At which share of Rh replaced by Au does the mean nearest-neighbour distance of ScRh (CsCl type) reach 2.764 Å, within 0.002 Å? We answered this with calculations using PET-OMAD-S in UPET 0.3.1. The available runs are restricted to 0, 33.3, 66.7 and 100 %, and intermediate settings were not computed.

We started at 100 %, which gives 2.904 Å. With the first run at an extreme setting giving too high a value, there was only one way to go, and 66.7 % was run next, giving 2.790 Å. The change was in the right direction but too small, and the next run, at 0 %, goes further. It gives 2.757 Å.

Between 0 % and 66.7 % the value passes the target, so 33.3 % is chosen next. The result is 2.763 Å. That is close enough to the target, 2.764 Å, and the search stops here after four runs. An interpolation between the runs puts the point of exactly 2.764 Å near 34.5 %.